The aim is to find, among 13 crystals that contain aluminium, one with a minimum direct gap of 0.90 eV, within 0.20 eV. Candidates are calculated one after the other with optB86b-vdW in VASP 6.6.1. The geometries had been relaxed with r2SCAN before the present calculations. The mean atomic mass of every candidate is already known and is listed below.

| candidate | mean atomic mass (u) |
|---|---|
| AlIn2As2P (Imm2) | 73 |
| AlIn2Cu3O6 (C2/m) | 45 |
| ZrAl2PbO6 (R32) | 45 |
| Al5GaAs6 (P3m1) | 55 |
| AlInCd2O5 (P6_3/mmc) | 50 |
| Ga3AlN4 (Pm) | 37 |
| Al6Sb2AsP3 (P3m1) | 48 |
| AlN (wurtzite) | 20 |
| ZnAlGaSe4 (I-4) | 68 |
| Al5GaP6 (P3m1) | 33 |
| ZnAlGaO4 (I-4) | 32 |
| Zn2AlInO5 (P6_3/mmc) | 39 |
| ScAl3O6 (Cm) | 22 |

Earlier results for crystals that contain aluminium show that those with a higher mean atomic mass mostly have a smaller minimum direct gap. This guides the choice of candidates.

1. For AlInCd2O5, the first candidate, the minimum direct gap is 0.55 eV.
2. The result falls short of the target. Next comes AlIn2Cu3O6, whose mean atomic mass is lower at 45 u. Result: 0.91 eV.

The search ends with this crystal.